PBE+D3(BJ) calculations in SIESTA 5.4.2 are used to identify, among 11 crystals that contain oxygen, a crystal whose density equals 4.711 g/cm³ within 0.100 g/cm³. One candidate is calculated at a time. The mean atomic mass of each candidate, known beforehand, is listed below.

```
candidate,structure,mean atomic mass (u)
MgZnO2,P4/mmm,30.42
SnO2,CdI2 type,50.24
LaAlO3,R-3c,42.78
CaZnSi2O6,C2/c,25.76
CsAuO,I4/mmm,115.29
Mg3HgO4,Cmmm,42.19
K2BaSnO4,C2/m,49.78
AgBiO2,R-3m,87.21
Zn4S3O,P3m1,46.71
Al2GaInO6,R3,33.45
BaNa2SnO4,C2/m,45.75
```

Among crystals that contain oxygen, a higher density has mostly been found together with a higher mean atomic mass in earlier work. The selection is guided accordingly.

The first candidate, CsAuO, yields a density of 7.146 g/cm³. As the result is too high, K2BaSnO4 is calculated next, its mean atomic mass of 49.78 u being lower. It yields 4.748 g/cm³. The target of 4.711 g/cm³ is thus met by this crystal, and no further candidates were examined.